The lattice parameter b of NbSeS (single layer) was to be brought to 6.05 Å, within 0.01 Å, by choice of the share of Se replaced by Te. The runs used PET-MAD-S 1.6 in UPET 0.3.1. The set of settings was fixed in advance at 0, 25, 50, 75 and 100 %, so runs could be made at these values only.

A first run at 25 % gave 6.00 Å. The value was too low. With only one run, the direction was unknown, so a second run followed at 50 %, giving 6.05 Å. The result fell within the tolerance, and no further runs were needed.